## Volume per atom of crystals that contain lead: search for a target value

Calculations with PBE+D3(BJ) in VASP determine the volume per atom of 12 crystals that contain lead, one at a time, until one comes to 15.952 Å³, within 0.800 Å³. The candidates and their known mean atomic masses are:

| candidate | structure | mean atomic mass (u) |
|---|---|---|
| CdPbO2 | P4mm | 87.90 |
| Cs2SnPbBr3Cl3 | Pm | 93.78 |
| GeSn2Pb3P6 | P31m | 93.12 |
| SnPbAs2 | R3m | 118.94 |
| PbBi4Te7 | P-3m1 | 161.36 |
| PtPbS4 | P-3m1 | 88.42 |
| Sr2CaPbO | P4/mmm | 87.70 |
| Na2CdPb | F-43m | 91.40 |
| Mg3PbO4 | I4mm | 43.01 |
| TiAl2PbO6 | P-3m1 | 40.50 |
| SnPb3I8 | P-3m1 | 146.29 |
| MgPbBr2Cl2 | Cm | 77.04 |

The choice among crystals that contain lead is guided by earlier results. Within crystals that contain lead, a higher mean atomic mass mostly comes with a larger volume per atom.

The search starts with CdPbO2, which gives 17.739 Å³. The result exceeds the target. MgPbBr2Cl2, whose mean atomic mass is lower at 77.04 u, follows and gives 28.528 Å³. Against expectation, MgPbBr2Cl2 gives a value further from the target. The mean atomic mass is not the whole story, and further candidates follow. Since the value is above the target, TiAl2PbO6 is chosen for its lower mean atomic mass of 40.50 u. Its result is 11.333 Å³. The last two results, joined by a straight line, point to a mean atomic mass of about 50.32 u. Mg3PbO4, at 43.01 u, is the closest left and gives 16.403 Å³. This is the crystal that was looked for, and the search ends.